Finding the strain along [0001] under uniaxial stress that gives LaInO3 (R-3c) a desired volume per atom

To find out which strain along [0001] under uniaxial stress gives LaInO3 (R-3c) a volume per atom of 14.775 Å³, within 0.020 Å³, we carry out a series of PBE calculations in SIESTA 5.4.2. Calculations are available only at the following settings: -2, -1, 0, +1 and +2 %.

We begin at 0 % and obtain 14.673 Å³. The value so far is too low. Since stretching a crystal usually gives it more volume, the next setting to try is +1 %, which gives 14.762 Å³. The result lies within the tolerance of the target value, so no further runs are needed.